## Matching a target effective hole mass among crystals of space group R3m

Question: which of 12 crystals of space group R3m reaches an effective hole mass of 0.344 mₑ, within 0.030 mₑ? Candidates are taken one by one and calculated with r2SCAN+D3(BJ) in VASP 6.6.1. Structural relaxation was done first, with PBEsol, and the calculations here were run on the resulting structures.

Here are the band gaps of all candidates, taken from earlier calculations.

```
candidate       band gap (eV)
MgZnSe2                  2.26
Ga2In3P5                 1.03
Ga5As4P                  1.15
Al5As3P2                 1.64
CsGeBr3                  0.69
Cs4NaLiGa2Cl12           3.82
Al6GaN7                  3.42
AlIn4Sb5                 0.41
Al5Sb4As                 0.80
Al5As4P                  1.73
AlIn4As5                 0.45
Zn2AsI                   0.81
```

Among crystals of space group R3m, a larger band gap has mostly gone with a larger effective hole mass in earlier results. The search uses this to pick candidates.

The search begins with AlIn4Sb5, whose effective hole mass is 0.068 mₑ. Below the target. Next is Ga2In3P5, with a band gap of 1.03 eV, which is larger. The calculation gives 0.205 mₑ. Through the last two results a straight line suggests a band gap near 1.66 eV. Al5As3P2, at 1.64 eV, is the nearest of the remaining candidates and gives 0.344 mₑ. The result is within the tolerance. This is the crystal we were searching for.